**Finding the pressure at which BaCaHf2O6 (Pmm2) reaches a given density**

The target is a density of 7.579 g/cm³ for BaCaHf2O6 (Pmm2), with a tolerance of 0.010 g/cm³. The setting to be varied is the pressure. All runs use PET-OMat-S+D3(BJ) in UPET 0.3.1. Calculations are available only at the following settings: 0, 2, 4 and 6 GPa.

The search starts at 0 GPa, which gives 7.393 g/cm³. The current value is too low. We recall that pressure raises the density. This points to 4 GPa as the next setting, and the calculation gives 7.574 g/cm³. That value falls within the tolerance, and the search stops here.